Setting the thickness of a film with (11-20) faces to match a wanted ionisation energy for KBrO3 (R3m)

At what thickness of a film with (11-20) faces does KBrO3 (R3m) reach an ionisation energy of 6.48 eV, to within 0.01 eV? To find out, we run PBE+D4 calculations in CP2K 2026.2 at several settings. The set of settings that can be run is fixed to 5.9, 8.9, 11.8 and 14.8 Å.

At 5.9 Å, the first calculation comes out at 6.55 eV. With the first run at the end of the range already too high, every remaining candidate lies on one side. The workflow picks 11.8 Å and obtains 6.45 eV. We now know the target falls between 5.9 Å and 11.8 Å. At 8.9 Å, between the two, we get 6.48 eV. This meets the target within the tolerance. The search took three runs in total.